We search 14 crystals that contain titanium for a formation energy of −2.9671 eV/atom within 0.1000 eV/atom, calculating each candidate separately with LDA in SIESTA 5.4.2. Earlier calculations give the mean nearest-neighbour distance of each candidate, listed below.

\begin{tabular}{lr}
\hline
candidate & mean nearest-neighbour distance (Å) \\
\hline
Ti2SnPb3O9 (Cmmm) & 2.09 \\
TiSnSe4 (Imma) & 2.58 \\
Ti4WC2N3 (R3m) & 2.11 \\
Ti3TaSi4 (Pmmm) & 2.57 \\
TiNbAl4 (Amm2) & 2.68 \\
TiAg4Se2S2 (Fmm2) & 2.40 \\
TiReSeS3 (P3m1) & 2.41 \\
ZrHfTi2O8 (I-4) & 1.89 \\
TiSn2SeS5 (P3m1) & 2.54 \\
Ti3Al4Ni2 (C222) & 2.51 \\
ZrHfTiS6 (R3) & 2.44 \\
TiCrO3 (R3c) & 1.94 \\
Ti2W2Te6SeS (Pm) & 2.59 \\
TiMoN2 (Pmm2) & 2.12 \\
\hline
\end{tabular}

In earlier results, crystals that contain titanium whose mean nearest-neighbour distance is larger mostly show a formation energy that is higher. The choice of candidates relies on this. TiSn2SeS5 comes first and gives a formation energy of −0.7932 eV/atom. That is too high, so the next candidate has a smaller mean nearest-neighbour distance: TiCrO3, at 1.94 Å. It gives −2.9254 eV/atom. This crystal reaches the target of −2.9671 eV/atom within the tolerance, and the search stops.